# Crystals of three elements: search for a prescribed density

Calculations with SevenNet-l3i5 in SevenNet are carried out on 15 crystals of three elements, one at a time, to find one with a density of 5.01 g/cm³, within 0.20 g/cm³. The known values of mean atomic mass for the candidates are given below.

```json
[
  {"candidate": "ZnSiAs2", "structure": "I-42d", "mean atomic mass (u)": 60.83},
  {"candidate": "ScVMo2", "structure": "P2/m", "mean atomic mass (u)": 71.95},
  {"candidate": "LaAlO3", "structure": "P3m1", "mean atomic mass (u)": 42.78},
  {"candidate": "Ga2InP3", "structure": "Cmc2_1", "mean atomic mass (u)": 57.86},
  {"candidate": "Zr3Hf2O10", "structure": "R-3m", "mean atomic mass (u)": 52.71},
  {"candidate": "Rb2Hf2O5", "structure": "P4/mmm", "mean atomic mass (u)": 67.55},
  {"candidate": "ZnAlAu", "structure": "half-Heusler", "mean atomic mass (u)": 96.44},
  {"candidate": "Sc2InN3", "structure": "Immm", "mean atomic mass (u)": 41.13},
  {"candidate": "KCaCl3", "structure": "cubic perovskite", "mean atomic mass (u)": 37.11},
  {"candidate": "La2NiO4", "structure": "I4/mmm", "mean atomic mass (u)": 57.22},
  {"candidate": "NbVW2", "structure": "P2/m", "mean atomic mass (u)": 127.88},
  {"candidate": "MnCO3", "structure": "R-3c", "mean atomic mass (u)": 22.99},
  {"candidate": "VNi2Sn", "structure": "Heusler", "mean atomic mass (u)": 71.76},
  {"candidate": "MgTa2O6", "structure": "P4_2/mnm", "mean atomic mass (u)": 53.58},
  {"candidate": "TiAgS2", "structure": "R3m", "mean atomic mass (u)": 54.96}
]
```

The selection of candidates is guided by earlier results for crystals of three elements, in which a higher mean atomic mass mostly goes with a higher density.

1. The first calculation is carried out for VNi2Sn and yields a density of 8.63 g/cm³.
2. Since the result exceeds the target, the next candidate should have a lower mean atomic mass. KCaCl3, at 37.11 u, is selected and yields 1.95 g/cm³.
3. A straight line through the last two results places the target at a mean atomic mass of about 52.98 u. Of the remaining candidates, Zr3Hf2O10 comes closest, at 52.71 u, and gives 7.82 g/cm³.
4. A linear estimate from the two most recent results puts the target near a mean atomic mass of 45.24 u. The nearest remaining candidate is LaAlO3 (42.78 u), which yields 5.15 g/cm³.

This crystal meets the criterion, and no further candidates need to be examined.